At what pressure does the density of MgCdS2 (R-3m) reach 4.52 g/cm³, to within 0.03 g/cm³? We answer this with calculations using PBE+D3(BJ) in GPAW 26.7.0. We can carry out runs at 0, 4, 8 and 12 GPa and at no other settings.

Starting at 12 GPa, we find 5.04 g/cm³. So far the value is too high. Physics gives a clear hint here: pressure raises the density. Following that hint, we move to 4 GPa and obtain 4.70 g/cm³. A linear estimate from the last two runs puts the target near −0.2 GPa. The nearest setting we can use is 0 GPa, and it gives 4.50 g/cm³. We have our answer: 0 GPa, giving 4.50 g/cm³. It took three runs to get there.